Selecting a crystal with a target transverse speed of sound from crystals of two elements

We searched 12 crystals of two elements for a crystal whose transverse speed of sound equals 1.870 km/s to within 0.090 km/s, calculating one candidate at a time with SevenNet-0 in SevenNet 0.13.0. Earlier calculations had given the volume per atom of every candidate. These values are collected in the following table.

| candidate | volume per atom (Å³) |
|---|---|
| FePt (P4/mmm) | 14.052 |
| ZnSe (wurtzite) | 23.700 |
| SiC (Imm2) | 10.501 |
| CuIr (WC type) | 13.563 |
| Cd4Ag5 (I4/mmm) | 19.473 |
| PdSe2 (Pa-3) | 20.265 |
| CoAg2 (CdI2 type) | 15.523 |
| FeNi2 (I4/mmm) | 10.727 |
| TaW6 (Fmmm) | 16.495 |
| LaS (rock salt) | 25.373 |
| WB3 (R-3m) | 9.339 |
| Hf2V (P-6m2) | 19.537 |

Among crystals of two elements, earlier results showed that the transverse speed of sound was mostly lower where the volume per atom was larger, and candidates were chosen accordingly. The search began with PdSe2, which gave 0.866 km/s. As the last result was too low, the search moved to a smaller volume per atom and took CoAg2 (15.523 Å³), giving 1.685 km/s. The straight line through the previous two results reached the target at a volume per atom of about 14.452 Å³. Among those left, FePt was nearest, at 14.052 Å³, and its result was 1.976 km/s. The search ended without a match. From the results obtained and the rule that guided the search, the volume per atom of the wanted crystal was expected to lie between 14.052 Å³ and 15.523 Å³, but none of the untried candidates fell in that range. The closest result was that of FePt, at 1.976 km/s.